At which biaxial strain in the (0001) plane does the volume per atom of Hf4Al3 (P6/mmm) reach 19.76 Å³, within 0.09 Å³? We answer this with r2SCAN calculations in GPAW 26.7.0. Keep in mind that runs exist for 0, +1.5, +3 and +4.5 % only.

At 0 %, the first calculation gives 19.09 Å³. The current value is too low. We know that stretching a crystal usually gives it more volume. That points to +1.5 % as the next setting, and it gives 19.50 Å³.

From a straight line through the last two points, the target should lie near +2.5 %. The closest setting we can use is +3 %, and there the result is 19.93 Å³. Between +1.5 % and +3 % there is no other setting to try, and the target of 19.76 Å³ falls between their results. Neither result is within the tolerance. We report +3 % as the closest, with 19.93 Å³, and note that a straight line between the two results crosses 19.76 Å³ at about +2.4 %.